PBEsol calculations in Quantum ESPRESSO 7.5 are used to find at which thickness of a film with (110) faces the electron affinity of HgS (zinc blende) equals 5.03 eV, within 0.03 eV. Calculations can be carried out only at the following settings: 6.2, 10.4, 14.6 and 18.7 Å.

A first run at 14.6 Å yields 5.21 eV. Too high so far. With only one run the direction is unknown, so 6.2 Å is tried next and gives 4.69 eV. Between 6.2 Å and 14.6 Å the target is crossed, so a run at 10.4 Å follows, giving 5.03 eV. Here the result falls within the tolerance, which concludes the search.